Target for AlInP2 (R3m): a minimum direct gap of 2.216 eV, within 0.030 eV. I change the thickness of a film with (11-20) faces and calculate each setting with PBE in GPAW. Runs are possible at 4, 8.1, 12.1 and 16.2 Å and at no other setting.

At 16.2 Å the result is 1.556 eV. My starting point was already at the end of the range, and the result there was too low. That leaves only one direction to go, so the next run was 8.1 Å, which gave 1.797 eV. Right direction, not far enough. Next is 4 Å, further on, which gives 2.196 eV. Close enough to 2.216 eV. Search done.